**HfRh3Ir3As4 (Amm2): finding the right share of Rh replaced by Co for a target volume per atom**

What share of Rh replaced by Co puts the volume per atom of HfRh3Ir3As4 (Amm2) at 14.85 Å³? Within 0.10 Å³ is good enough. We try settings one by one with PBE in GPAW 26.7.0. We can't pick any setting we like. We can run at 0, 33.3, 66.7 and 100 %, and only there.

First run: 33.3 %. Result: 15.52 Å³. The value is too high. To see which way it moves, we need a second run. At 66.7 % it's 15.09 Å³. The straight line through the last two results reaches the target near 85 %. So next is 100 %, the closest we have. That gives 14.57 Å³. Look at 66.7 % and 100 %. They are next to each other, and 14.85 Å³ lies between their results. But neither is within the tolerance. 66.7 % is closer, with 15.09 Å³. If we join the two results with a straight line, we reach 14.85 Å³ at roughly 82 %.

Here is the full list of runs, in the order they were done.

```
share replaced (%)	volume per atom (Å³)
33.3	15.52
66.7	15.09
100	14.57
```